The question is at which biaxial strain in the (001) plane the band gap of BaTe (rock salt) reaches 1.42 eV, within 0.01 eV. It is answered by calculations with PBEsol in Quantum ESPRESSO. At settings other than -2, -1, 0, +1 and +2 %, no runs could be done.

The search begins at +2 %, where the result is 1.45 eV. At the outermost setting the first result exceeds the target. The remaining candidates all lie on one side of it, so +1 % follows, with the result 1.44 eV. A straight line through the last two runs reaches the target at about -1.0 %. The nearest available setting is -1 %, which gives 1.36 eV. As the target is enclosed by the runs at -1 % and +1 %, the next setting is 0 %, between them. It gives 1.42 eV. Since this value satisfies the tolerance, the search terminates after four runs.

For reference, the complete sequence of runs is given below.

| strain (%) | band gap (eV) |
|---|---|
| 2 | 1.45 |
| 1 | 1.44 |
| -1 | 1.36 |
| 0 | 1.42 |